# Search over the biaxial strain in the (001) plane for a target mean nearest-neighbour distance of Pd3PtGe4 (Pm)

Calculations with PBEsol in VASP 6.6.1 are used to find the biaxial strain in the (001) plane at which Pd3PtGe4 (Pm) has a mean nearest-neighbour distance of 2.4708 Å, to within 0.0010 Å. No settings other than -3, -2, -1 and 0 % were considered in the runs.

A first run at 0 % gives 2.4841 Å. The result is too high, and stretching a crystal usually moves its atoms apart. The next setting is therefore −2 %, for which 2.4710 Å is obtained. The target is thus met within the tolerance after two runs.